Matching a target formation energy within a set of crystals that contain gallium

Here we search for a formation energy of -0.349 eV/atom, within 0.040 eV/atom, among 17 crystals that contain gallium. Candidates are calculated one at a time with PBEsol in VASP. We start from the volume per atom of each candidate, which earlier calculations provide. The values are collected below.

```
candidate     structure  volume per atom (Å³)
AlGaIn2Sn8P4      P-6m2                23.397
AlGaInP3           C222                21.871
GaIn2Sb3          I-4m2                32.581
GaHgSbTe            R3m                31.375
GaIn4Sb3As2         R3m                30.857
YAlGa2N4          P-42m                12.614
MnCr3GaIn          P4mm                12.913
Cr3GaN            Pm-3m                10.780
Ga5SbAs2N2           P1                18.142
YSc2GaN4           R-3m                11.500
Ga4Cu             Im-3m                17.712
GaInP2               Pm                22.642
Y3AlGa4N8          C222                11.408
GaTlAsP            P3m1                24.815
Ga2Cu2TeS3           C2                20.190
AlGaIn3As5           Cm                25.899
CeGa2Ir2         I4/mmm                17.703
```

To choose the next candidate, we use a trend seen in earlier results for crystals that contain gallium: those with a larger volume per atom mostly have a higher formation energy.

For AlGaIn2Sn8P4, our first candidate, the calculation gives 0.023 eV/atom. Since we are above the target, we move to a smaller volume per atom and try CeGa2Ir2, with a volume per atom of 17.703 Å³. This gives -0.650 eV/atom. Drawing a straight line through the last two points, we expect the target at a volume per atom of about 20.250 Å³. We pick Ga2Cu2TeS3, whose volume per atom of 20.190 Å³ is nearest, and get -0.486 eV/atom. A linear estimate gives a volume per atom of about 22.268 Å³ for the target. The nearest remaining candidate is GaInP2 (22.642 Å³), which gives -0.277 eV/atom. From a linear estimate based on the last two runs, the target should lie at a volume per atom near 21.797 Å³. The closest candidate left is AlGaInP3, with 21.871 Å³. Its result is -0.376 eV/atom. The result is within the tolerance, and this crystal is the one the search was after.